Target band gap for Si3N4 (P6_3/m) and the share of Si replaced by Ge that gets there

We want the share of Si replaced by Ge that brings the band gap of Si3N4 (P6_3/m) to 4.279 eV, give or take 0.100 eV. Calculations with PBE, run in the unnamed code, are used to find it. We can run at 0, 33.3, 50, 83.3 and 100 % and at no other settings.

At 50 % the calculation returns 3.045 eV. Too low so far. A second run at 0 % is needed to see which way to move. Result: 4.254 eV. That is near enough to 4.279 eV. Search finished after two runs.